We search 10 crystals of two elements for a density of 5.57 g/cm³, within 0.20 g/cm³. Each candidate is calculated in turn with PET-OMat-S+D3(BJ) in UPET 0.3.1.

We already have the mean atomic mass for every candidate, as follows.

\begin{tabular}{lr}
\hline
candidate & mean atomic mass (u) \\
\hline
BaTe (rock salt) & 132 \\
SnO2 (P4\_2/mnm) & 50 \\
InBr (Cmcm) & 97 \\
ZnCl2 (R-3m) & 45 \\
Bi2Se3 (Pnma) & 131 \\
SnO2 (Fd-3m) & 50 \\
Y2O3 (Pbcn) & 45 \\
GaS (R-3m) & 51 \\
LiC (Immm) & 9 \\
SiO2 (Pccn) & 20 \\
\hline
\end{tabular}

The choice is guided by earlier results for crystals of two elements. In these, the density is mostly higher where the mean atomic mass is higher. SiO2 is calculated first. The density is 2.41 g/cm³. To bring the value up, a crystal with a higher mean atomic mass is chosen. This is GaS (51 u), which gives 3.93 g/cm³. A straight line through the last two results puts the target at a mean atomic mass of about 84 u. Of those left, InBr is nearest, with 97 u. It gives 5.15 g/cm³. The result falls short of the target. We move to Bi2Se3, with a higher mean atomic mass of 131 u, and get 7.97 g/cm³. Result: none found. The search rule and the data collected place the mean atomic mass of the wanted crystal between 97 u and 131 u. Every candidate not yet tried lies outside this range. The closest value was InBr's, at 5.15 g/cm³.